Among 13 crystals that contain nitrogen, we look for one with a density of 6.5 g/cm³ within 0.2 g/cm³. MACE-MPA-0 calculations in MACE handle one candidate after the other. The table below lists the mean atomic mass of each candidate, which is already known.

```
candidate	mean atomic mass (u)
Nb4CN3 (Imm2)	53.21
Sc3GaIn2N6 (Cm)	43.19
In6P5N (P31m)	71.48
ZrTiN2O (I4mm)	36.62
Ba2H3S6N (P-62m)	40.34
B4Sb2PN (R3m)	41.47
Sc2ZrS2N2 (P-6m2)	39.04
GaAlN2 (P4/mmm)	31.18
CaTiN2 (I-42d)	28.99
AlSbAsN (P3m1)	59.42
Zr2N2O (Pm)	45.29
Hf2TiCN2 (Imm2)	74.15
Al2Ga3InP3N3 (P31m)	42.74
```

Earlier results for crystals that contain nitrogen show that those with a higher mean atomic mass mostly have a higher density. This guides the choice among the candidates.

1. First, we calculate CaTiN2 and obtain 3.3 g/cm³.
2. Since the value is too low, we move to a higher mean atomic mass and calculate Nb4CN3 (53.21 u), which yields 8.0 g/cm³.
3. From a straight line through the last two points, the target lies at a mean atomic mass near 45.48 u. The nearest remaining crystal, Zr2N2O at 45.29 u, returns 6.5 g/cm³.

With this result inside the tolerance, the search is complete.